Finding the pressure at which ZrTi3O8 (C2/m) reaches a target band gap

Goal: find the pressure that gives ZrTi3O8 (C2/m) a band gap of 1.926 eV, to within 0.006 eV. Method: LDA in VASP. The available settings are 0, 3, 6 and 12 GPa. No other values can be run.

At 0 GPa, the first run gives 1.910 eV. As the first run was made at an end of the range and fell short, there is just one direction left to explore. Trying 3 GPa gives 1.928 eV. That is close enough to 1.926 eV. We stop here.